For MgZn5O6 (P31m), we look for the biaxial strain in the (10-10) plane at which the density comes to 5.201 g/cm³, allowing 0.006 g/cm³ either way. We use rigid-ion Morse in LAMMPS for each calculation. We can only run the calculations at the following settings: -1, 0, +1 and +2 %. Values in between are not available.

We start at +1 % and get 5.246 g/cm³. So far the value is too high. Here some physics helps: stretching a crystal usually lowers its density. Following that, we try +2 % and get 5.200 g/cm³. This result is within the tolerance, and we are done after two runs.